The question is which of 8 crystals of space group Pmc2_1 has a band gap of 1.539 eV, within 0.100 eV. The band gap is calculated with HSE06@PBE in GPAW 26.7.0, one candidate at a time. The input structures had been relaxed with rev-vdW-DF2. The table below gives the known mean atomic mass of every candidate.

| candidate | mean atomic mass (u) |
|---|---|
| Ge4Se3S | 70 |
| WO2F2 | 51 |
| GeSnTeS | 88 |
| WCl2O2 | 57 |
| MoCl2O2 | 40 |
| WMoTe3S | 116 |
| WMoO6 | 47 |
| GePbS2 | 86 |

Among crystals of space group Pmc2_1, a higher mean atomic mass usually goes with a smaller band gap. The search uses this to pick the next candidate.

The first crystal tried is MoCl2O2, with a band gap of 3.429 eV.

The value is too high. The next crystal, GePbS2, has a higher mean atomic mass of 86 u. The result is 1.576 eV.

This crystal reaches 1.539 eV within the tolerance. The search stops here.